# Searching among films with (10-10) faces for a target electron affinity

Out of 12 films with (10-10) faces, I looked for one with an electron affinity of 1.74 eV, within 0.09 eV. Each candidate was calculated in turn using PBEsol in Quantum ESPRESSO.

Earlier calculations give the band gap for every candidate, as shown in the following table.

| candidate | crystal structure | film | band gap (eV) |
|---|---|---|---|
| Pb6Te5Se(10-10) | P-3m1 | 11.7 Å | 0.4 |
| Ga5InAs6(10-10) | P31m | 6.1 Å | 0.9 |
| Sc2AlN3(10-10) | P-3m1 | 5.3 Å | 1.7 |
| Pb3SeS2(10-10) | P-3m1 | 14.6 Å | 0.7 |
| CdSe(10-10) | wurtzite | 14.9 Å | 1.0 |
| AlGa3In2N6(10-10) | P31m | 9.9 Å | 1.2 |
| YF3(10-10) | P-3m1 | 13.6 Å | 7.2 |
| MgZn5O6(10-10) | P31m | 9.7 Å | 1.6 |
| GaP(10-10) | wurtzite | 10.0 Å | 1.3 |
| AlInCu2O4(10-10) | P-3m1 | 8.0 Å | 0.5 |
| LaScO3(10-10) | P6_3/mmc | 9.7 Å | 3.0 |
| AlGaCu2O4(10-10) | P-3m1 | 12.6 Å | 1.0 |

For films with (10-10) faces, earlier results suggest that a larger band gap usually goes with a smaller electron affinity. This trend helped to decide which candidate to try next.

I began with MgZn5O6(10-10), which gives 4.72 eV. As this is too high, a crystal with a larger band gap was needed, and YF3(10-10), at 7.2 eV, gives 1.75 eV. As this falls within the tolerance, this crystal is the one sought, and no further crystals were examined.